### Finding the pressure that gives Si13Ge (Cm) a prescribed lattice parameter c

The lattice parameter c of Si13Ge (Cm) is to be brought to 9.4017 Å, with a tolerance of 0.0020 Å, by varying the pressure. All values are obtained from Tersoff calculations in LAMMPS. Only a limited set of settings is available for the calculations, namely 0, 0.5, 1 and 1.5 GPa.

At 0 GPa, the calculation yields 9.4344 Å. It is known that pressure usually shortens the lattice parameters. With the current value too high, the setting is therefore moved to 1 GPa, and 9.4023 Å is obtained. The result agrees with the target within the tolerance, so the search is stopped after two runs.